Among 14 crystals of four elements, we look for a maximum zone-centre phonon frequency without LO shift of 1104.09 cm⁻¹, allowing a tolerance of 30.00 cm⁻¹. The maximum zone-centre phonon frequency without LO shift is computed with r2SCAN in the unnamed plane-wave code, one candidate at a time.

Earlier calculations provide the mean nearest-neighbour distance for every candidate. These values are collected below.

\begin{tabular}{lrr}
\hline
candidate & structure & mean nearest-neighbour distance (Å) \\
\hline
Sc3GaInN5 & R3m & 2.22 \\
NaSc2CuTe4 & P4/mmm & 2.92 \\
Li2CdSiSe4 & I-4 & 2.40 \\
CsPH2O4 & P2\_1/m & 1.47 \\
Al2GaB2As5 & Imm2 & 2.29 \\
Lu2Si3N4O3 & P-42\_1m & 1.78 \\
AlCu2BSe4 & I-4 & 2.21 \\
BaCaHf2O6 & Amm2 & 2.16 \\
BeCd5Te4Se2 & P3m1 & 2.66 \\
Ga8As4P3N & R3m & 2.27 \\
HfTi2MoN4 & I-4m2 & 2.12 \\
CaTi2PbO6 & I-42m & 2.08 \\
Zn2CdTe2Se & Cm & 2.56 \\
Zn2CdHgSe4 & R3m & 2.52 \\
\hline
\end{tabular}

Among crystals of four elements, a larger mean nearest-neighbour distance has mostly gone together with a lower maximum zone-centre phonon frequency without LO shift in earlier results, and the choice of candidates is guided by this.

1. A first calculation for CsPH2O4 yields 2955.75 cm⁻¹.
2. Because this is too high, the search moves to Li2CdSiSe4, a crystal with a larger mean nearest-neighbour distance of 2.40 Å. Its result is 411.03 cm⁻¹.
3. The last two results define a straight line that reaches the target at a mean nearest-neighbour distance of about 2.15 Å. The nearest candidate still available is BaCaHf2O6, with 2.16 Å, and its result is 795.72 cm⁻¹.
4. From the last two results, a linear estimate suggests a mean nearest-neighbour distance of about 1.97 Å. We therefore calculate CaTi2PbO6, whose mean nearest-neighbour distance of 2.08 Å is the closest left, and obtain 810.14 cm⁻¹.
5. Because this is too low, the search moves to Lu2Si3N4O3, a crystal with a smaller mean nearest-neighbour distance of 1.78 Å. Its result is 1089.52 cm⁻¹.

This crystal is therefore the one that was sought, and the search ends after five runs.